For In2AsP (P-4m2), we look for the shear strain between [110] and [001] that brings the band gap to 0.46 eV, allowing a deviation of 0.01 eV, and we do so by running r2SCAN+rVV10 calculations in VASP. Before these calculations were made, the crystal structures had been relaxed with a different method, PBEsol. The calculations, however, can be carried out only at 0, +1.5, +3 and +4.5 %, so any answer has to come from among these settings.

Our first run is made at 0 % and returns 0.58 eV.

The first run was made at one end of the range of settings, and its value came out too high. Only settings on one side of it are left to try, so we turn next to +3 %, which gives 0.46 eV.

This meets the target of 0.46 eV within the tolerance, which brings the search to an end.